# Locating the biaxial strain in the (010) plane at which Al2GaP3 (C222) reaches a set band gap

For Al2GaP3 (C222), we look for the biaxial strain in the (010) plane at which the band gap equals 1.384 eV to within 0.010 eV. Each run uses PBEsol in VASP. Only the settings -3, -2, -1 and 0 % can be computed, and the search is restricted to them.

The first run, at 0 %, gives 1.467 eV.

Run one was made at the edge of the available settings. Its value was too high, which leaves settings on one side only. Setting -2 % comes next and gives 1.284 eV.

A straight line through the last two runs reaches the target at about -0.9 %. The nearest available setting is -1 %, which gives 1.378 eV.

This is within the tolerance, so the search stops here.